Here the question is at what strain along [0001] under uniaxial stress the volume per atom of CuAg (R-3m) comes to 14.279 Å³ within 0.009 Å³, and it is answered by vdW-DF-cx calculations run in VASP. Only the settings -1.5, -0.75, 0, +0.75 and +1.5 % were accessible in the calculations.

At -1.5 %, the initial value is 14.244 Å³. It is known that stretching a crystal usually gives it more volume. With the current value too low, -0.75 % is chosen next and yields 14.284 Å³. That is close enough to 14.279 Å³, and the search concludes after two runs. To obtain 14.279 Å³ exactly, interpolation between the runs suggests a setting of about -0.844 %.